**Matching a target change in volume per atom within a set of magnesium-doped crystals**

Among 12 magnesium-doped crystals, the goal is a change in volume per atom of -1.3 %, within 0.1 %. Candidates are calculated individually with HSE06 using the unnamed plane-wave code.

Here is the distance to the site's neighbours for each candidate, taken from earlier calculations:

\begin{tabular}{lrrr}
\hline
candidate & crystal structure & defect & mean distance to neighbours (Å) \\
\hline
Ti2In5 & P4/mbm & Mg-doped, cell of 28 atoms & 3.0569 \\
PbS & rock salt & Mg-doped, cell of 32 atoms & 2.7690 \\
InNi3Sn2 & P6/mmm & Mg-doped, cell of 36 atoms & 2.6534 \\
TiC & rock salt & Mg-doped, cell of 54 atoms & 2.2296 \\
AlRu & CsCl type & Mg-doped, cell of 32 atoms & 2.6252 \\
In2SnBi2 & C2/m & Mg-doped, cell of 30 atoms & 3.0688 \\
LiO & P6\_3/mmc & Mg-doped, cell of 32 atoms & 1.9940 \\
WSi2 & I4/mmm & Mg-doped, cell of 48 atoms & 2.6615 \\
InP & rock salt & Mg-doped, cell of 32 atoms & 2.7535 \\
Zn3Cd2Se4S & R3m & Mg-doped, cell of 40 atoms & 2.4909 \\
LaBi2IO4 & P4/mmm & Mg-doped, cell of 32 atoms & 2.0729 \\
Al4Ga2As3P3 & P3m1 & Mg-doped, cell of 48 atoms & 2.4910 \\
\hline
\end{tabular}

To choose the next candidate, it helps that for magnesium-doped crystals a larger distance to the site's neighbours has mostly gone with a smaller change in volume per atom in earlier results. First up is Mg-doped PbS, and its change in volume per atom is -2.0 %. This is too low. Going to a smaller distance to the site's neighbours leads to Mg-doped AlRu, at 2.6252 Å, which gives 0.7 %. Fitting a straight line to the last two results suggests a distance to the site's neighbours of about 2.7317 Å. Among the remaining candidates, Mg-doped InP (2.7535 Å) is nearest, and it gives -0.4 %. So the search stops here without a hit. From what we have computed and the rule we followed, the distance to the site's neighbours of the wanted crystal should lie between 2.7535 Å and 2.7690 Å. None of the remaining untried candidates lies there, and the nearest value we found was -2.0 %, for Mg-doped PbS.